The thickness of a film with (100) faces at which NiSi (Pmmn) reaches a target work function

The work function of NiSi (Pmmn) is to be brought to 4.988 eV, within 0.009 eV, by adjusting the thickness of a film with (100) faces. Each setting is calculated with PBE using CP2K 2026.2. The structures used had previously been relaxed with PBEsol. Calculations are available only at the following settings: 5.9, 7.4, 8.9 and 10.4 Å.

Starting at 8.9 Å, the result is 4.884 eV. This is too low, and one run does not show which way to move, so a second run is made at 7.4 Å. It gives 4.988 eV. The result agrees with the target of 4.988 eV within the tolerance, so the search stops here.